Find the strain along [100] under uniaxial stress at which MoP2 (Cmc2_1) has a volume per atom of 14.242 Å³, within 0.006 Å³. The runs use PBEsol in the unnamed code. The search is restricted to -1.5, -1, -0.5 and 0 %, since no other settings can be run.

We begin at 0 % and obtain 14.363 Å³. With the value too high and given that stretching a crystal usually gives it more volume, the search moves to −1 %. Result: 14.283 Å³. A linear estimate gives about −1.51 %. The nearest setting that can be run is −1.5 %. It gives 14.244 Å³. Close enough to 14.242 Å³, within the tolerance. Done.